The aim of this part of the work was to locate the biaxial strain in the (0001) plane for which the volume per atom of W2Mo2Te7Se (P3m1) equals 25.69 Å³ within a tolerance of 0.07 Å³. The calculations were carried out with rev-vdW-DF2 in Quantum ESPRESSO. Since runs are possible only at -2, -1, 0, +1 and +2 %, the answer is restricted to these values.

The search started from 0 %, which gives a value of 24.96 Å³.

It is known that stretching a crystal usually gives it more volume. As the current result was too low, this pointed to +1 % as the next setting, and the run there gave 25.34 Å³.

A straight line through the last two results reaches the target at about +1.9 %. The nearest available setting is +2 %, which gives 25.72 Å³.

This value lies within the tolerance, so the search was complete after three runs.